### Candidates among crystals of 5 elements for a chosen effective electron mass

This entry records a search among 12 crystals of 5 elements for one with an effective electron mass of 0.18 mₑ, within 0.03 mₑ. Candidates are calculated one after another with r2SCAN, using the unnamed code.

Previously calculated values of the band gap are as follows for each candidate.

| candidate | structure | band gap (eV) |
|---|---|---|
| Zr2Hf4Ni3Pt3Ge6 | Pmm2 | 0.5 |
| AlGa3GeSb2Te | Cm | 0.6 |
| Na2H6SeSO10 | P1 | 4.8 |
| Y2ScCu2AgO6 | C2 | 2.7 |
| Zn2AlAgS3O | Cm | 1.6 |
| KLiTaNbO6 | R3 | 3.3 |
| Mg3ZnSiSnO8 | R3m | 3.0 |
| Li2ZnSiSe2S2 | C2 | 2.7 |
| MgZnSiGeO6 | R3 | 4.5 |
| SnH5CI3N2 | Amm2 | 1.0 |
| Ba2Sr3Ta2Nb2O15 | P3m1 | 3.7 |
| YSc8AlGa2N12 | C2/m | 0.7 |

Earlier results for crystals of 5 elements show that those with a larger band gap mostly have a larger effective electron mass, which guides the choice of candidate. The first candidate is Y2ScCu2AgO6, with an effective electron mass of 0.74 mₑ. The result exceeds the target, so a crystal with a smaller band gap is needed. AlGa3GeSb2Te, with 0.6 eV, gives 0.13 mₑ. A linear estimate from the last two results points to a band gap of roughly 0.8 eV. The closest remaining candidate is YSc8AlGa2N12, at 0.7 eV, which gives 0.28 mₑ. Search closed after three runs. On the evidence gathered, the wanted band gap should lie between 0.6 eV and 0.7 eV. None of the candidates not yet calculated falls in that window. Of those calculated, AlGa3GeSb2Te came nearest, at 0.13 mₑ.